Find which of 15 crystals of space group I-4m2 has a maximum zone-centre phonon frequency without LO shift within 20.0 cm⁻¹ of 342.1 cm⁻¹. Each candidate is calculated in turn, using PET-OMat-S in UPET.

From earlier calculations, the bulk moduli of the candidates are as follows.

| candidate | bulk modulus (GPa) |
|---|---|
| Ge2Pb3C | 47.2 |
| AlGa2Sb3 | 47.2 |
| FePdB2 | 217.6 |
| AlB2AsP2 | 117.3 |
| Ti2V2CN | 154.5 |
| MgZn2Se3 | 51.7 |
| Ga3B2N5 | 225.2 |
| Si4Ge5Sn | 64.9 |
| ZrPtRuSi2 | 186.3 |
| Sc5In2N7 | 130.9 |
| MgCd4S5 | 53.8 |
| Mg2HgSe2S | 46.7 |
| GaIn2As3 | 51.5 |
| In2BP3 | 79.0 |
| Ga2InN3 | 146.8 |

Among crystals of space group I-4m2, a higher bulk modulus has mostly gone with a higher maximum zone-centre phonon frequency without LO shift in earlier results, and we use this to choose.

1. Starting with MgZn2Se3, the calculated maximum zone-centre phonon frequency without LO shift is 310.6 cm⁻¹.
2. Below target, so the next candidate has a higher bulk modulus. This is Si4Ge5Sn, at 64.9 GPa, giving 387.5 cm⁻¹.
3. Linearly, the target corresponds to a bulk modulus of about 57.1 GPa. Among the remaining crystals, MgCd4S5, with 53.8 GPa, is nearest. It gives 345.3 cm⁻¹.

That is close enough to the target, so this crystal is the answer.